The aim is to find the share of Se replaced by Te at which GeSe (single layer) has a mean nearest-neighbour distance of 2.682 Å, to within 0.010 Å. Runs are made with PBE in CP2K. The calculations are limited to 0, 25, 50, 75 and 100 %, and no other settings are possible.

The first run, at 25 %, gives 2.594 Å. Too low. One run alone does not tell which way to move, so a second run follows at 0 %, giving 2.556 Å. The linear estimate from the last two runs is about 83 %. The nearest setting that can be used is 75 %. It gives 2.675 Å. Since this lies within the tolerance, the setting is accepted and the search ends.